We look for the pressure at which TaSi (P6_3/mmc) has a density of 8.740 g/cm³, within 0.010 g/cm³, and run LDA calculations in VASP to find it. The workflow accepts only 0, 1.5, 3 and 4.5 GPa as settings, so the answer has to come from this list.

Our first run uses 0 GPa and returns 8.649 g/cm³. So far the result is too low. We know that pressure raises the density, so the next run uses 3 GPa and gives 8.838 g/cm³. A straight line through the last two runs reaches the target at about 1.4 GPa. The nearest available setting is 1.5 GPa, which gives 8.745 g/cm³. With this result inside the tolerance, the search is complete.